To find which of 11 crystals of two elements reaches a maximum zone-centre phonon frequency without LO shift of 302.7 cm⁻¹ within 50.0 cm⁻¹, the candidates are calculated one after another with the unnamed code at the rVV10 level. For each of the candidates, the mean nearest-neighbour distance has already been calculated in earlier work, and these values are collected in the table below.

| candidate | mean nearest-neighbour distance (Å) |
|---|---|
| MgCl2 (CdI2 type) | 2.522 |
| AuO2 (rutile) | 2.043 |
| C5Cl4 (P2_1/c) | 1.548 |
| C5Br4 (P2_1/c) | 1.626 |
| ThC (rock salt) | 2.696 |
| MoO3 (P2_1/m) | 1.777 |
| WTe2 (P6_3/mmc) | 2.768 |
| SnI2 (R-3m) | 3.234 |
| HfS2 (Fd-3m) | 2.570 |
| CrTe2 (P-3m1) | 2.723 |
| TiTe2 (CdI2 type) | 2.801 |

Among crystals of two elements, earlier results indicate that a larger mean nearest-neighbour distance mostly goes together with a lower maximum zone-centre phonon frequency without LO shift, which served as a guide in selecting the next candidate. The search starts with C5Cl4, for which the calculation gives 1494.2 cm⁻¹. Too high a result leads next to TiTe2, whose mean nearest-neighbour distance of 2.801 Å is larger, and the calculation gives 249.4 cm⁻¹. The linear estimate points to a mean nearest-neighbour distance of about 2.747 Å, and among the crystals still available WTe2, at 2.768 Å, lies closest. It gives 230.7 cm⁻¹. The value for WTe2 departs from the target rather than approaching it, a reminder that the mean nearest-neighbour distance is not the only factor involved. As the result falls short of the target, the search turns to a crystal with a smaller mean nearest-neighbour distance, namely ThC (2.696 Å), and obtains 167.1 cm⁻¹. Contrary to the guiding rule, the result for ThC lies further from the target, so factors other than the mean nearest-neighbour distance also play a part. Since the target is undershot, the next candidate is HfS2, whose mean nearest-neighbour distance is smaller at 2.570 Å, and it returns 324.2 cm⁻¹. This value matches the target of 302.7 cm⁻¹ within the tolerance, so this crystal is the one sought.